Here we search for the biaxial strain in the (001) plane that gives AlAs (zinc blende) a phonon-limited hole mobility at 300 K in the strained plane of 337.2 cm²/(V s), within 10.0 cm²/(V s), using PBEsol in Quantum ESPRESSO 7.5. Mobilities combine HSE06 bands (VASP) with GGA electron–phonon couplings (Quantum ESPRESSO). The choice is limited to -2.25, -1.5, -0.75 and 0 %, the only settings at which runs can be made.

At 0 %, the first result is 191.6 cm²/(V s).

The first result, taken at an end of the range, was too low. That leaves settings on one side only, so we go on with -1.5 %, which yields 337.0 cm²/(V s).

This is within the tolerance, so the search stops here.